## Which of the films that contain gallium has the minimum direct gap we are after?

We have 12 films that contain gallium and want one whose minimum direct gap is 2.036 eV, give or take 0.070 eV. The minimum direct gap is calculated with the unnamed plane-wave code at the r2SCAN level, one crystal at a time.

The table below lists the mean nearest-neighbour distance of each candidate, taken from earlier calculations.

| candidate | crystal structure | film | mean nearest-neighbour distance (Å) |
|---|---|---|---|
| AlGaInP3(110) | C222_1 | 5.3 Å | 2.364 |
| GaSb(11-20) | wurtzite | 6.4 Å | 2.638 |
| AlGa3As2P2(010) | Cm | 5.9 Å | 2.367 |
| AlGaO3(11-20) | R-3 | 7.4 Å | 1.837 |
| GaIn2P3(11-20) | P3m1 | 4.1 Å | 2.390 |
| Ga4SbAsP2(11-20) | R3m | 6.1 Å | 2.393 |
| AlGaIn2P4(010) | Cm | 6.0 Å | 2.392 |
| Al2GaIn2P5(11-20) | R3m | 6.0 Å | 2.375 |
| AgGaS2(110) | I-42d | 10.0 Å | 2.307 |
| GaInSbAs(11-20) | R3m | 8.8 Å | 2.569 |
| AlGaBiAs(11-20) | R3m | 12.6 Å | 2.528 |
| GaP(110) | zinc blende | 13.6 Å | 2.341 |

Among films that contain gallium, a larger mean nearest-neighbour distance has mostly gone with a smaller minimum direct gap in earlier results, and this helps us decide what to try next. First, GaInSbAs(11-20): the calculation gives 1.063 eV. That is too low, so we pick a crystal with a smaller mean nearest-neighbour distance: GaP(110), whose mean nearest-neighbour distance is 2.341 Å. It gives 1.994 eV. The result is near enough to 2.036 eV, and this crystal is the one we wanted.